**Locating the biaxial strain in the (110) plane at which BaSrTi2O6 (P4/mmm) attains a target minimum direct gap**

The aim is to find the biaxial strain in the (110) plane that brings the minimum direct gap of BaSrTi2O6 (P4/mmm) to 2.006 eV with a tolerance of 0.003 eV. Calculations are carried out at the PBE level in GPAW. Runs are available exclusively at -3, -2, -1 and 0 %, and no intermediate settings were examined.

The first calculation, at 0 %, gives 2.014 eV.
With the extreme setting yielding an excessive value in the first run, the remaining candidates all lie on a single side. The subsequent calculation at -2 % returns 1.951 eV.
The target lies between the results at -2 % and 0 %, so the next run is at -1 %, which yields 2.006 eV.
Agreement with 2.006 eV is thus achieved within the tolerance, concluding the search after three runs.